### Tuning the share of In replaced by B to reach a chosen mean nearest-neighbour distance for InAlN2 (Cm)

We wanted to find the share of In replaced by B at which the mean nearest-neighbour distance of InAlN2 (Cm) came to 1.82 Å, within 0.02 Å, and answered this with PET-OMat-S calculations in UPET 0.3.1. Calculations were limited to the settings 0, 33.3, 66.7 and 100 %.

The search started with a run at 100 %, which gave 1.66 Å.

With the first run at the end of the available range and its result too low, every remaining candidate lay on one side. We took 33.3 % next and obtained 1.82 Å. This was within the tolerance of the target, and the search ended after two runs.